Adjusting the biaxial strain in its plane to reach a target film height in BiSbSe3 (single layer)

A value of the biaxial strain in its plane is looked for at which the film height of BiSbSe3 (single layer) lies within 0.010 Å of 6.960 Å. The calculations are done in CP2K with LDA. It should be kept in mind that runs are possible at -2, -1, 0, +1 and +2 % and at no other settings.

A value of 6.892 Å is found in the first run, which is made at 0 %. This value is too low. From a single run it cannot be told in which direction to go, so a second run is made at -2 %. It gives 7.028 Å. A linear estimate from the last two runs puts the target at about -1.0 %. Since the nearest setting that can be used is -1 %, the next run is made there. It gives 6.959 Å. The required accuracy has been reached, and the search is finished with three runs.

A complete list of the runs, in the order in which they were made, is given below.

\begin{tabular}{lr}
\hline
strain (\%) & height (Å) \\
\hline
0 & 6.892 \\
-2 & 7.028 \\
-1 & 6.959 \\
\hline
\end{tabular}